Pb3SeS2 (P-3m1): reaching a target volume per atom by varying the biaxial strain in the (0001) plane

The task is to find the biaxial strain in the (0001) plane at which Pb3SeS2 (P-3m1) has a volume per atom of 27.234 Å³. A deviation of 0.040 Å³ is allowed. Each run uses PET-OMat-S in UPET 0.3.1. The runs are limited to -3, -2, -1 and 0 %.

The first run is at 0 %. It gives 28.020 Å³. The result so far is too high. We know that stretching a crystal usually gives it more volume. So the next run uses -1 %. It gives 27.762 Å³. By a straight line through the last two points, the target lies at about -3.0 %. We run at -3 %, the nearest setting. This gives 27.216 Å³. The result agrees with 27.234 Å³ within the tolerance. The search ends after three runs.

Here are all of these runs in one table. The first row is the earliest run.

```
strain (%)	volume per atom (Å³)
0	28.020
-1	27.762
-3	27.216
```